## Searching films that contain cadmium for a given ionisation energy

The aim is a crystal with an ionisation energy of 6.242 eV, within 0.030 eV, chosen from 11 films that contain cadmium. Candidates are calculated one by one with HSE06@PBE in GPAW 26.7.0. Before these calculations, the structures had been relaxed with another method, namely r2SCAN. The table below lists the band gap of every candidate, taken from earlier calculations.

```
candidate,crystal structure,film,band gap (eV)
ZnCd2Se2S(100),I-4m2,8.4 Å,2.37
CdF2(111),fluorite,6.2 Å,5.31
CdS(10-10),NiAs type,6.6 Å,1.55
Zn2CdSeS2(100),I-4m2,7.9 Å,2.81
MgCdHgTe3(010),Imm2,9.2 Å,1.99
BeCd4Te3Se2(010),Cm,4.3 Å,2.86
Cd2TeSe(11-20),P3m1,8.9 Å,2.17
CdSnP2(110),I-42d,4.2 Å,2.03
Cs4CdAsP(11-20),R3m,12.4 Å,0.96
Cd4TeSeS2(010),Cm,6.4 Å,2.48
Cd3Te2Se(010),Imm2,6.7 Å,2.19
```

For films that contain cadmium, I know from earlier results that the ionisation energy mostly rises with the band gap. Where I need a higher ionisation energy, I pick a candidate whose band gap is larger.

My first choice is Cd3Te2Se(010), with a result of 5.889 eV. Since the value lies below the target, I choose a crystal with a larger band gap. This is Cd4TeSeS2(010) (2.48 eV), which gives 6.246 eV. This is close enough to the target of 6.242 eV, so I stop here with this crystal after two runs.